**A search over strain along [001] under uniaxial stress for the wanted volume per atom of Ba2HfTiO6 (P4/mmm)**

Take Ba2HfTiO6 (P4/mmm). We change its strain along [001] under uniaxial stress until the volume per atom is 13.661 Å³, within 0.020 Å³. The calculations are PBEsol, done in Quantum ESPRESSO 7.5. Nothing between the listed points is computed. The available settings are 0, +1.5, +3 and +4.5 %.

First try: 0 %. That gives 13.539 Å³. Right now we are too low. From physics, stretching a crystal usually gives it more volume. So the next run should use +1.5 %. That run gives 13.652 Å³. This is close enough to 13.661 Å³. We are done, after two runs.